This entry finds the share of O replaced by P at which the lattice parameter c of TaNbAl2O8 (Cm) reaches 6.63 Å, within 0.01 Å. Calculations with PET-OMat-S+D3(BJ) in UPET supply each value. Runs are possible at 0, 4.17, 6.25 and 12.5 % only.

At 4.17 %, the first calculation gives 6.61 Å.

This is below the target. One run does not show which way to move, so a second run follows at 0 %. It gives 6.51 Å.

The direction was wrong. The next run, at 6.25 % on the opposite side, gives 6.66 Å.

No available setting meets the target of 6.63 Å. It lies between the results for the neighbouring settings 4.17 % and 6.25 %, neither of which comes close enough. The nearer one, 4.17 %, gives 6.61 Å, and linear interpolation places the target near 5.0 %.